We looked for the biaxial strain in the (0001) plane at which the band gap of Si3SnC4 (P3m1) comes to 2.27 eV, give or take 0.02 eV. All runs were done with GLLB-SC in GPAW 26.7.0. For the structures, we relied on a prior relaxation with PBE. Keep in mind that results exist only at 0, +0.75, +1.5 and +2.25 %.

The first run, at 0 %, gives 2.03 eV. At the end of the range, the first run gave a value that is too low. That leaves settings on one side only. Next is +1.5 %, which gives 2.27 eV. That result is within the tolerance, which ends the search.